Biaxial strain in the (001) plane as a control on the volume per atom of TaAlO4 (I-4m2)

This section traces a search for the biaxial strain in the (001) plane at which the volume per atom of TaAlO4 (I-4m2) equals 11.426 Å³, within 0.010 Å³, based on r2SCAN calculations performed in VASP 6.6.1. Calculations are available only at the following settings: -3, -2, -1 and 0 %.

A first calculation at -2 % gives a value of 11.241 Å³.

The current value is too low, and the physics offers a clear guide here: stretching a crystal usually gives it more volume. Following this, the search turns to 0 %, where the value is 11.430 Å³. With 11.430 Å³ at 0 %, the target is met, and the search is complete after two runs.